The aim is to find, among 14 films that contain indium, a crystal whose surface energy is 0.926 J/m² within 0.070 J/m². Each candidate is calculated in turn with PBE in Quantum ESPRESSO 7.5. The following values of mean nearest-neighbour distance for the candidates come from earlier calculations.

```
candidate       crystal structure    film  mean nearest-neighbour distance (Å)
YSc2InN4(100)               I-4m2   9.4 Å                                2.228
InAlN2(11-20)                P3m1   6.7 Å                                1.914
Sc3InN4(010)                 C2/m   8.1 Å                                2.152
Ga2InBi3(100)               I-4m2   4.6 Å                                2.790
YIn2N3(10-10)               P-3m1   8.9 Å                                2.228
CuInS2(110)                 I-42d   3.9 Å                                2.322
InAs(110)             zinc blende   8.8 Å                                2.659
AlIn3P4(010)                   Cm   4.1 Å                                2.418
InP(10-10)               wurtzite  14.6 Å                                2.550
GaInAsP(11-20)                R3m  10.3 Å                                2.487
InCuSe2(110)                I-42d   8.3 Å                                2.440
In2SbAs(11-20)               P3m1   6.8 Å                                2.714
ScInN2(010)                  Cmmm  11.5 Å                                2.235
VInO4(010)                   P2/c  11.5 Å                                1.821
```

Earlier results for films that contain indium show that those with a larger mean nearest-neighbour distance mostly have a lower surface energy, and this guides the choice.

AlIn3P4(010) comes first. Its surface energy is 0.509 J/m². That lies below the target. Choosing a smaller mean nearest-neighbour distance leads to YSc2InN4(100), at 2.228 Å, which gives 0.888 J/m². This crystal is the one that was looked for, so the search ends here.